We look for an ionisation energy of 6.6 eV, within 0.1 eV, among 11 sheets that contain sulfur. Each candidate is calculated separately. The method is HSE06+D3, the program VASP.

The band gap of every candidate is known from earlier calculations. Here they are.

| candidate | form | band gap (eV) |
|---|---|---|
| SiS | single layer | 1.1 |
| ZrS3 | single layer | 2.0 |
| InSbS | single layer | 2.6 |
| Hf2TiSe4S2 | single layer | 1.0 |
| V2Pd3S8 | single layer | 2.8 |
| PdPt3S8 | 2 layers | 1.5 |
| SiS2 | turned 180°, S over S | 2.2 |
| SbS2 | single layer | 2.1 |
| As2Te2S | parallel, Te over S | 1.2 |
| InS | single layer | 2.6 |
| WMoS4 | single layer | 2.3 |

For sheets that contain sulfur, earlier results link band gap and ionisation energy. Where the band gap is larger, the ionisation energy is mostly higher too. This helps us pick candidates. Our first choice is Hf2TiSe4S2. The calculated ionisation energy is 6.1 eV. This is too low. So we pick a crystal with a larger band gap: PdPt3S8, with 1.5 eV. It gives 6.6 eV. This crystal meets the target of 6.6 eV. The search ends after two runs.